We search for the pressure that sets the mean nearest-neighbour distance of LiBSe2 (Cm) to 2.045 Å within 0.003 Å. Each run uses PBEsol in VASP. Calculations are available only at 0, 5, 10 and 15 GPa.

We begin with 0 GPa, which gives 2.073 Å. The result to date is too high. The next step follows from the fact that pressure usually brings the atoms closer together. Setting 5 GPa gives 2.046 Å. This agrees with the target within the tolerance, and the search ends.